**Cu2AgSn (Pmn2_1): adjusting biaxial strain in the (001) plane to reach a target strain normal to the plane**

The aim is to find the biaxial strain in the (001) plane at which Cu2AgSn (Pmn2_1) has a strain normal to the plane of -0.4 %, to within 0.1 %. The runs use PBEsol in VASP. The settings available for the runs are -1, -0.5, +0.5 and +1 %, and no others.

At -0.5 %, the first result is 0.6 %. The value so far is too high. Since a crystal that is stretched in a plane usually gets thinner across it, we move to +0.5 %, which gives -0.5 %. This meets the target of -0.4 % within the tolerance. The search is complete.